Searching films that contain tungsten for one with the wanted density of states near the Fermi level

I looked for one of 11 films that contain tungsten with a density of states near the Fermi level of 1.21 states/eV per atom within 0.03 states/eV per atom, calculating the candidates one by one with PBE in VASP 6.6.1.

From earlier calculations, the mean nearest-neighbour distance of each candidate is as follows:

```
candidate          crystal structure                    film  mean nearest-neighbour distance (Å)
NbWMo(100)                      Fmm2                   8.0 Å                               2.5986
WSiGe(100)                      I4mm                   8.2 Å                               2.5983
TaNbW3(110)                     I4mm                   4.6 Å                               2.6200
W3Si5Ge(010)                    Fmm2                  20.7 Å                               2.5744
NbW(010)                        Cmme                   4.6 Å                               2.6790
WMoC(010)                   P2_12_12                  10.5 Å                               2.0955
Hf3Ta2W5C5(11-20)                  –  8 Å, Ta at the surface                               2.1153
TaWSi4(100)                     Cmmm                   9.2 Å                               2.5923
VWC(100)                      Pmn2_1                   5.9 Å                               2.0008
Nb3W(110)                      Fm-3m                   9.2 Å                               2.7375
TiWSi4(110)                     F222                   4.1 Å                               2.5606
```

Earlier results for films that contain tungsten show that those with a larger mean nearest-neighbour distance mostly have a higher density of states near the Fermi level, and I used that to guide the choice. The first candidate was TaWSi4(100), with a density of states near the Fermi level of 0.54 states/eV per atom. Being below the target, this pointed towards a larger mean nearest-neighbour distance, so I took NbW(010) next, with a mean nearest-neighbour distance of 2.6790 Å, and got 1.20 states/eV per atom. So this is the crystal in question, and the search ended after two runs.